On the biaxial strain in the (100) plane at which AlGa7As8 (Cm) attains a set in-plane stress

The biaxial strain in the (100) plane is to be found at which AlGa7As8 (Cm) has an in-plane stress of -1.0 GPa, within 0.2 GPa. Calculations are done with GFN1-xTB in tblite 0.8.0. Runs are restricted to the settings -2, -1, +1 and +2 %.

At +1 %, the first result is 1.1 GPa. So far the result is too high. It is known that more stretching needs more tensile stress. The next setting was therefore -1 %, which gave -1.1 GPa. This is close enough to the target. The search was completed in two runs.